At which biaxial strain in the (001) plane does the band gap of Ga3AlN4 (Pm) reach 2.303 eV, within 0.009 eV? Calculations with PBE in Quantum ESPRESSO answer this. We can run the calculation at -3, -2, -1 and 0 % only.

The calculation at 0 % comes first. It gives 2.229 eV. The first value was too low, and it came from an end setting. Only one direction is open. The next run uses -2 % and gives 2.362 eV.

A straight line through the last two runs reaches the target at about -1.1 %. The nearest available setting is -1 %. It gives 2.301 eV. The value lies within the tolerance, so we stop.

The table below lists all runs in the order in which they were made.

| strain (%) | band gap (eV) |
|---|---|
| 0 | 2.229 |
| -2 | 2.362 |
| -1 | 2.301 |